The target is a mean nearest-neighbour distance of 2.06 Å, within 0.03 Å. The candidates are 8 crystals that contain niobium. Each run uses MACE-MPA-0 in MACE on one candidate.

The candidates and their known mean atomic mass are listed below.

```
candidate            mean atomic mass (u)
Sr2NbSnO6 (Fm-3m)                   48.29
Ti4TaNbAl9Mo (Pmmm)                 50.26
TaNbCS (Imm2)                       79.48
ZrTiNbO6 (P3m1)                     36.44
TaNbV2O8 (Pmmm)                     41.98
NbReW (Cmmm)                       154.32
TaNb3C2N2 (R-3m)                    63.96
Hf2Ti2NbC5 (Imm2)                   60.57
```

The choice of candidates is guided by earlier results. For crystals that contain niobium, those with a higher mean atomic mass mostly have a larger mean nearest-neighbour distance.

The search starts with NbReW. The result is 2.71 Å.

Too high a value calls for a lower mean atomic mass. The next candidate is TaNb3C2N2, at 63.96 u. The result is 2.23 Å.

This is above the target. The next crystal is TaNbV2O8, whose mean atomic mass of 41.98 u is lower. It gives 2.00 Å.

A linear estimate from the last two results gives a mean atomic mass of about 47.71 u. The closest remaining candidate is Sr2NbSnO6, with 48.29 u. Its result is 2.22 Å.

The search ends without a match. The results so far place the wanted mean atomic mass between 41.98 u and 48.29 u. None of the untried candidates has a mean atomic mass in that range. The closest result is that of TaNbV2O8, at 2.00 Å. The search used four runs in total.